## Which of the crystals that contain nitrogen has the density we need

The question was which of 12 crystals that contain nitrogen has a density of 3.30 g/cm³, to within 0.20 g/cm³. I calculated the density for one candidate at a time with PBE in the unnamed code.

Here are the candidates with their mean atomic mass, which we already know:

| candidate | structure | mean atomic mass (u) |
|---|---|---|
| YAl4GaN6 | C2 | 29.2 |
| Ta2CN | Pmm2 | 97.0 |
| TaMo5N6 | Cm | 62.1 |
| Cr2CN | P4/mmm | 32.5 |
| Si5PbN8 | Pm | 32.8 |
| TiMo2N3 | P-3m1 | 47.0 |
| Sc3AlGaN5 | Cmcm | 30.2 |
| WMo3N4 | C2/m | 66.0 |
| AlIn2N3 | Cmc2_1 | 49.8 |
| MgSnN2 | P3m1 | 42.8 |
| Sc2Al3BN6 | P3m1 | 22.1 |
| Zn4Si3GeN8 | P1 | 33.2 |

I chose candidates with one trend in mind: in earlier results for crystals that contain nitrogen, those with a higher mean atomic mass tend to have a higher density. I started with Zn4Si3GeN8, which came out at 4.82 g/cm³. With the result too high, I turned to Sc2Al3BN6, which has a lower mean atomic mass (22.1 u), and obtained 3.28 g/cm³. This crystal fits the target, so no further candidates needed checking.